The biaxial strain in the (001) plane is varied until the calculated band gap of YScAl2N4 (Pmm2) comes within 0.01 eV of 0.46 eV. All runs use LDA in SIESTA 5.4.2. Structural relaxation preceded these calculations and was performed with PBE. The admissible settings for a run are limited to -3, -2, -1 and 0 %.

The search begins at -1 %, where the result is 0.64 eV. The result exceeds the target, but one run does not indicate the direction of change. A second run at 0 % gives 0.70 eV. The change moved away from the target. A run on the opposite side, at -3 %, gives 0.46 eV. As this is within the tolerance of the target value, no further runs were made. The search required three runs.